**Finding the share of In replaced by Ga that gives InAs (wurtzite) the wanted lattice parameter c**

We want to find the share of In replaced by Ga that brings the lattice parameter c of InAs (wurtzite) to 7.07 Å, within 0.03 Å. The lattice parameter c is calculated with r2SCAN, using the unnamed code. The available settings are limited to 0, 25, 50, 75 and 100 %, and no runs are possible between or beyond them.

The search begins at 50 %. The result is 6.86 Å. The result is too low. To see which way to move, a second run is made at 0 %, giving 7.08 Å. That result is close enough to 7.07 Å, and the search stops.